### Dependence of the lattice parameter c of TiAl3 (I4/mmm) on pressure

The aim is the pressure giving TiAl3 (I4/mmm) a lattice parameter c of 8.459 Å, within 0.010 Å, found by r2SCAN calculations in the unnamed code. Results are available solely for 0, 3, 6 and 9 GPa.

At 0 GPa the result is 8.565 Å. It is known that pressure usually shortens the lattice parameters. As the value obtained so far is too high, 3 GPa is chosen next and yields 8.491 Å. Continuing in the same direction to 6 GPa gives 8.425 Å. Between the neighbouring settings 3 GPa and 6 GPa, the result passes 8.459 Å, but neither setting comes within the tolerance. 3 GPa comes closest, with 8.491 Å. A linear estimate puts the target at about 4.5 GPa.